## Finding the share of Pb replaced by Mg that gives PbSe (rock salt) a target mean nearest-neighbour distance

We want to find the share of Pb replaced by Mg that brings the mean nearest-neighbour distance of PbSe (rock salt) to 2.745 Å, give or take 0.020 Å, using r2SCAN in VASP. Runs can be done at 0, 25, 50, 75 and 100 %, but not at any setting in between or beyond.

Our starting point is 0 %, which gives 3.089 Å. The first run used the setting at one end of the range, and its value came out too high. That leaves only settings on one side, so the next run uses 25 %. It gives 3.026 Å. Still short of the target in the same direction, we continue to 50 %, which gives 2.947 Å. That moved in the right direction without getting there, so we go on to 75 % and get 2.855 Å. The change helped, just not enough, so we push on to 100 %. The result there is 2.732 Å. That is close enough to the target of 2.745 Å, so the search ends after five runs.